Worked exercise: setting the band gap of BeS (zinc blende) through the volume per atom

Using BLYP+D3(BJ) in VASP, we searched for the volume per atom at which the band gap of BeS (zinc blende) equalled 3.34 eV within 0.01 eV. The available settings were 13.261, 13.814, 13.967 and 14.261 Å³, and no calculations were made between or beyond them.

We began at 13.261 Å³ and obtained 3.25 eV. With the first run at the end of the available range and its result too low, every remaining candidate lay on one side. We took 13.814 Å³ next and obtained 3.34 eV. This fell within the tolerance, so the search was complete after two runs.